Matching a target density of states near the Fermi level within crystals that contain tantalum

This search covered 14 crystals that contain tantalum and sought a density of states near the Fermi level of 0.33 states/eV per atom, within 0.02 states/eV per atom. Each candidate was calculated individually with PBE using SIESTA 5.4.2.

Values of the mean nearest-neighbour distance from earlier calculations were available for all candidates and are given below.

| candidate | structure | mean nearest-neighbour distance (Å) |
|---|---|---|
| Ca2TiTaO6 | P4/mmm | 2.11 |
| Ti2TaVSi4 | Pmm2 | 2.57 |
| TaRuWMo | F-43m | 2.75 |
| TaVCN | P4/mmm | 2.15 |
| TaVCN | R3m | 2.12 |
| ZrTaCo4Si4 | C2/m | 2.35 |
| TaNiSi | half-Heusler | 2.46 |
| TaRh3 | Cu3Au type | 2.75 |
| TaC | rock salt | 2.24 |
| TaCo6W | P-6m2 | 2.49 |
| TaNb3N4 | Cmmm | 2.20 |
| TaNb2WP4 | R3m | 2.48 |
| TaMo | P4/nmm | 2.78 |
| Ta2N | P-31m | 2.16 |

Previous results on crystals that contain tantalum showed the mean nearest-neighbour distance and the density of states near the Fermi level mostly rising together, those with a larger mean nearest-neighbour distance having a higher density of states near the Fermi level. This guided the search.

The search started with TaNb2WP4 and obtained 0.87 states/eV per atom. The result exceeded the target, so a candidate with a smaller mean nearest-neighbour distance was calculated next. For Ca2TiTaO6, with 2.11 Å, the result was 0.21 states/eV per atom. As the result was too low, TaC followed, with a larger mean nearest-neighbour distance of 2.24 Å. It gave 0.32 states/eV per atom. This crystal was therefore identified as the one sought, and the search ended after three runs.